Finding the biaxial strain in the (001) plane that gives SiGe (Imm2) a target density

The aim of this search is to find the biaxial strain in the (001) plane at which the density of SiGe (Imm2) reaches 3.709 g/cm³, within 0.010 g/cm³. Each run is a PBE calculation in GPAW. No run can be made at settings other than -2, -1, 0, +1 and +2 %.

The search starts at -2 %, where the result is 3.908 g/cm³. So far the value is too high. It is known that stretching a crystal usually lowers its density, and this points to -1 % as the next setting. The run there returns 3.850 g/cm³. A straight line through the last two runs reaches the target at about +1.4 %. The nearest available setting is +1 %, which gives 3.731 g/cm³. This is closer, but the target has not yet been reached. The next run continues in the same direction, at +2 %, and gives 3.672 g/cm³. The target of 3.709 g/cm³ lies between the results for +1 % and +2 %, which are neighbouring settings, but neither result is within the tolerance. The closest is +1 %, with 3.731 g/cm³. A straight line between the two results reaches the target at about +1.4 %.